The pressure at which NaN3 (R-3m) reaches a chosen volume per atom

Using r2SCAN in VASP, we calculate the volume per atom of NaN3 (R-3m) at several values of the pressure until it reaches 13.065 Å³, within 0.100 Å³. Here the available settings are 0, 2.5, 5, 7.5 and 10 GPa, and results exist for no others.

At 0 GPa, the first run gives a value of 14.183 Å³. As the value we have is too high, we use the fact that pressure lowers the volume per atom to decide where to go next. This points to 5 GPa, for which the calculation gives 12.404 Å³. A straight line through the last two runs reaches the target at about 3.1 GPa. The nearest available setting is 2.5 GPa, which gives 13.107 Å³. The result agrees with 13.065 Å³ to within the tolerance, and no further runs are needed.